Question: which pressure gives CaSiO3 (cubic perovskite) a band gap of 4.4 eV, to within 0.1 eV? Runs with VASP 6.6.1 at the PBEsol level settle it. The possible settings are 0, 3, 6 and 9 GPa, and no others.

First result: 3.9 eV, at 0 GPa. Since the first run was already at an end of the range and came out too low, all remaining settings lie on one side. 6 GPa is next and gives 4.2 eV. A straight line through the last two runs reaches the target near 10.0 GPa. The nearest available setting, 9 GPa, gives 4.4 eV. That is within tolerance, so no further run is needed. The search took three runs.